### Matching a target elastic constant C11 within a set of crystals that contain oxygen

The question here is which of 9 crystals that contain oxygen has an elastic constant C11 of 216 GPa, within 8 GPa, where the elastic constant C11 is calculated with MACE-MPA-0 in MACE 0.3.16 one candidate at a time. Below is the volume per atom of every candidate as obtained in earlier calculations.

```
candidate          volume per atom (Å³)
HfGeN2O (I4mm)                   15.529
CuBiO2 (P4mm)                    15.434
TaSi2BiO8 (I-4m2)                11.914
Ti4In2NO (P-3m1)                 14.534
ZnIn2O4 (spinel)                 13.217
Ba3GaO5 (I4/mcm)                 18.119
Ti2AlGaO6 (R3)                   10.125
ZrHgCO (P3m1)                    17.222
HfTa3C2O2 (P3m1)                 11.570
```

For crystals that contain oxygen, earlier results suggest that the volume per atom and the elastic constant C11 mostly move in opposite directions, so those with a larger volume per atom tend to have a lower elastic constant C11. This guides the choice.

The search begins with HfTa3C2O2, at 370 GPa.

That is too high, so a crystal with a larger volume per atom is next: HfGeN2O, whose volume per atom is 15.529 Å³. It gives 166 GPa.

Fitting a straight line through the two most recent results gives a volume per atom of about 14.559 Å³, and the nearest remaining candidate, Ti4In2NO at 14.534 Å³, yields 215 GPa.

This crystal meets the tolerance, and the search closes after three runs.